Tuning the mean nearest-neighbour distance of Ni3IrSi2Ge2 (Pm) by strain along [001] under uniaxial stress

Target: mean nearest-neighbour distance of Ni3IrSi2Ge2 (Pm) equal to 2.3401 Å, tolerance 0.0007 Å. Variable: strain along [001] under uniaxial stress. Method: r2SCAN. Program: VASP 6.6.1. Runs are available only at the following settings: -2.4, -1.2, 0, +1.2 and +2.4 %.

First run: setting 0 %, result 2.3326 Å. Because stretching a crystal usually moves its atoms apart, and the value obtained so far is too low, the search moves to +2.4 %. This run gives 2.3402 Å. The tolerance is met. No further runs are made.